Biaxial strain in the (0001) plane and the mean nearest-neighbour distance of NbWTe4 (P-6m2)

The task is to find the biaxial strain in the (0001) plane at which NbWTe4 (P-6m2) has a mean nearest-neighbour distance of 2.7703 Å, to within 0.0007 Å. Calculations with rev-vdW-DF2, run in VASP, are used for this. The admissible settings are -3, -2, -1 and 0 %, and no values between them are computed.

We begin at -2 %, which yields 2.7603 Å. The current value is too low, and stretching a crystal usually moves its atoms apart. Accordingly, -1 % is chosen next. It gives 2.7650 Å. A straight line through the last two points puts the target near +0.1 %. We run at 0 %, the nearest available setting, and obtain 2.7703 Å. The result lies within the tolerance of the target value, and the search stops after three runs.